**Matching a target longitudinal speed of sound within crystals that contain magnesium**

Target: a longitudinal speed of sound of 3.94 km/s, within 0.20 km/s. Candidates: 10 crystals that contain magnesium. I calculate them one by one with PET-OMAD-S, in UPET. Known mean atomic mass for all candidates:

| candidate | structure | mean atomic mass (u) |
|---|---|---|
| MgSnN2 | R3m | 42.76 |
| MgGeO3 | R-3 | 28.99 |
| Mg2WMoH4O10 | P1 | 27.36 |
| Mg3Ag5 | C222 | 76.53 |
| MgCd7Te5Se3 | Cm | 105.38 |
| Mg2Zn2Te3Se | Fmm2 | 80.14 |
| MgWH2O5 | P-1 | 32.24 |
| MgTiAlInN4 | P3m1 | 33.75 |
| MgZn2Te3 | P3m1 | 89.64 |
| MgZn3Te4 | P-43m | 91.36 |

Earlier results for crystals that contain magnesium show that those with a higher mean atomic mass mostly have a lower longitudinal speed of sound. I use this to choose candidates.

The first calculation, for MgWH2O5, gives 4.41 km/s. The result is above the target, so the next pick has a higher mean atomic mass. That is MgSnN2, with 42.76 u, and it gives 6.21 km/s. MgSnN2 went the wrong way, contrary to the rule of thumb. The mean atomic mass does not decide everything. The search goes on. A higher mean atomic mass should bring the value down, so Mg2Zn2Te3Se is chosen, with 80.14 u. Its result is 3.77 km/s. That matches 3.94 km/s, so the search ends here.